## Biaxial strain in the (010) plane as a means of adjusting the volume per atom of FeCoB2 (P2_1/m)

Calculations with PET-OMat-S in UPET were used to find the biaxial strain in the (010) plane at which FeCoB2 (P2_1/m) has a volume per atom of 8.06 Å³, within 0.01 Å³. Runs can be performed at -1.2, 0, +1.2 and +2.4 %, and at no other setting.

We started at −1.2 % and obtained 7.80 Å³. So far the result is too low. It is known that stretching a crystal usually gives it more volume. The search therefore moves to +1.2 %. There the value is 7.97 Å³.

Drawing a straight line through the last two results gives about +2.5 % for the target. The closest setting available, +2.4 %, gave 8.06 Å³. This lies within the tolerance of the target value. No further runs are needed.